We search 11 crystals of three elements for a formation energy of −0.743 eV/atom, within 0.080 eV/atom, calculating one candidate at a time with r2SCAN in the unnamed plane-wave code.

Earlier calculations tell us the mean nearest-neighbour distance of all the candidates. Let us write them down.

```
candidate         mean nearest-neighbour distance (Å)
Zn2NiO3 (P-3m1)                                 2.113
InPt5Pb (P4/mmm)                                2.809
Ga2TeS (R-3m)                                   2.735
TaAgS3 (R3c)                                    2.351
TiPdGe (P-62m)                                  2.562
Ti3NbMn4 (C2/m)                                 2.563
TiSiO4 (P2)                                     1.683
NbVMo2 (P4/mmm)                                 2.722
AgBiF4 (Cmmm)                                   2.285
Ti3CN2 (Immm)                                   2.121
LiAsSe2 (R-3m)                                  2.723
```

Earlier results for crystals of three elements show that those with a larger mean nearest-neighbour distance mostly have a higher formation energy. We use that to pick which candidate to try.

We begin with NbVMo2 and get −0.090 eV/atom. Since we're above the target, we try Ti3NbMn4, with its smaller mean nearest-neighbour distance of 2.563 Å. It gives −0.061 eV/atom. For Ti3NbMn4, the value drifts away from the target, which tells us mean nearest-neighbour distance is not the only thing that counts. We carry on with the search. Since we're above the target, we try AgBiF4, with its smaller mean nearest-neighbour distance of 2.285 Å. It gives −2.002 eV/atom. A straight line through the last two results aims at a mean nearest-neighbour distance near 2.465 Å. So we run TiPdGe, whose mean nearest-neighbour distance of 2.562 Å is the closest left, and get −0.714 eV/atom. That is the one we want, so we stop the search after four runs.